Which of 12 crystals that contain aluminium has a shear modulus of 25.73 GPa, within 2.00 GPa? The shear modulus is calculated with PET-OMat-S in UPET, one candidate at a time. Earlier calculations give the formation energy of each candidate:

```
candidate        structure  formation energy (eV/atom)
AlAg7                Fm-3m                      -0.044
Al2SbAs              P-4m2                      -0.284
AlGa3SbAs3            P3m1                      -0.262
Zn2Al2Pd5Pt7         I-42m                      -0.501
Al3Ga2InAsP5            Cm                      -0.453
Sc3Al3Ga2Ir          P-62m                      -0.780
AlP            zinc blende                      -0.629
HfAl3Co4             Im-3m                      -0.533
Sc2AlGa4InAs8           Pm                      -0.419
YAlAs2              P4/mmm                      -0.709
YAl8Ni4             I4/mmm                      -0.601
KLaAl8                C2/m                      -0.156
```

For crystals that contain aluminium, earlier results link a higher formation energy mostly to a lower shear modulus. The next candidate is picked accordingly.

Start with AlGa3SbAs3: 31.83 GPa.

To come down, the search turns to a higher formation energy: KLaAl8 (formation energy -0.156 eV/atom) yields 26.83 GPa.

This crystal is therefore the answer, found after two runs.